**Finding the share of Na replaced by K at which NaH (rock salt) reaches a given Young's modulus**

At which share of Na replaced by K does NaH (rock salt) have a Young's modulus of 25.97 GPa, within 0.70 GPa? The calculations below, done with PET-OMAD-S in UPET, answer this. The setup allows runs at 0, 25, 50, 75 and 100 % and at no other settings.

I started at 25 %, which gives 35.84 GPa.

This is above the target, and the direction is not yet known. A second run at 75 % gives 27.55 GPa.

Still short of the target in the right direction. A run at 100 %, further on, gives 25.75 GPa.

This meets the target of 25.97 GPa within the tolerance, and the search stops after three runs.

Exactly 25.97 GPa would correspond to about 96.9 %, by interpolation between the runs.